We search 17 crystals that contain zinc for a volume per atom of 18.747 Å³. The tolerance is 0.500 Å³. Candidates are calculated one at a time with PBEsol+D3(BJ) in GPAW. For each candidate, the mean atomic mass is already known:

| candidate | mean atomic mass (u) |
|---|---|
| ZnO (zinc blende) | 40.7 |
| ZnO (wurtzite) | 40.7 |
| CaZn2P2 (P-3m1) | 46.6 |
| MgZnO2 (P-6m2) | 30.4 |
| ZnSe (wurtzite) | 72.2 |
| Zn3HgSe4 (P3m1) | 89.1 |
| ZnS (P6_3mc) | 48.7 |
| ZnSnAs2 (R3m) | 83.5 |
| Zn2SeS (P-4m2) | 60.4 |
| Li2Zn2SbP (P-4m2) | 49.6 |
| ZnSiAsP (P3m1) | 49.8 |
| LaZn5 (P6/mmm) | 77.6 |
| LiZnP (half-Heusler) | 34.4 |
| ZnGa2S4 (I-4) | 47.6 |
| ZnSnN2 (R3m) | 53.0 |
| Cu2ZnSnS4 (Ama2) | 54.9 |
| MgZnO2 (P4/mmm) | 30.4 |

Earlier results for crystals that contain zinc show a trend. Those with a higher mean atomic mass mostly have a larger volume per atom. We use this to guide the choice.

The first candidate is ZnSnAs2. Its volume per atom comes out as 24.130 Å³.

The result is too high. Zn2SeS has a lower mean atomic mass, namely 60.4 u. It comes out at 20.112 Å³.

Linear estimate from the last two results: mean atomic mass about 52.6 u. Closest remaining candidate ZnSnN2 (53.0 u) gives 13.178 Å³.

Drawing a straight line through the last two results gives about 58.9 u for the mean atomic mass. Of those left, Cu2ZnSnS4 (54.9 u) is nearest: 18.958 Å³.

That crystal meets the target of 18.747 Å³. The search ends after four runs.